Among 10 crystals that contain manganese, a crystal with a Debye temperature of 451.1 K within 10.0 K is sought. The Debye temperature is obtained for one candidate after another from SevenNet-l3i5 calculations in SevenNet 0.13.0. The following table summarises the volume per atom of the candidates, taken from earlier calculations.

| candidate | structure | volume per atom (Å³) |
|---|---|---|
| MnFeCo3Ni3 | P-4m2 | 11.007 |
| MnAlFe2 | Heusler | 11.464 |
| TaMnAlIr | F-43m | 14.455 |
| MnZn2Cu | P4/mmm | 13.231 |
| Mn3FeSb4 | P2/m | 19.348 |
| MnAg3 | Cu3Au type | 17.281 |
| MnCo5Pt2 | I4/mmm | 12.383 |
| Ba2MnHgO4 | P4/mmm | 18.573 |
| Mn2CoPd | P4/mmm | 13.501 |
| MnFeCo2P2 | Pmn2_1 | 11.044 |

Within crystals that contain manganese, earlier results show a lower Debye temperature for most of those with a larger volume per atom. This serves as a guide in choosing among the candidates.

The first candidate is MnCo5Pt2, whose Debye temperature comes out as 395.2 K.

Since the result falls short of the target, the next candidate should have a smaller volume per atom. This is MnFeCo3Ni3 (11.007 Å³), which gives 472.0 K.

From a straight line through the previous two results, the target should lie at a volume per atom of about 11.381 Å³. The nearest remaining crystal, MnAlFe2 at 11.464 Å³, gives 448.8 K.

After three runs, MnAlFe2 is found to meet the target, with 448.8 K.